Which biaxial strain in the plane normal to [001] brings the width of the top valence band of ZnO (wurtzite) to 1.71 eV? We accept results within 0.01 eV. Each run is done with the unnamed plane-wave code at the PBE level. Only the settings -2.17, 0, +2.57 and +3.58 % are available for runs.

We start at +2.57 %. The result is 1.65 eV. The value is below the target. To find the direction, a second run is made at +3.58 %. The result is 1.61 eV. From a linear estimate, the target lies at about +1.1 %. We pick 0 %, the nearest available setting, and get 1.71 eV. The result falls within the tolerance. The search is done, with three runs in total.

Below is a record of each run. The first row is the first run made.

```
strain (%)  top valence band width (eV)
2.57                               1.65
3.58                               1.61
0                                  1.71
```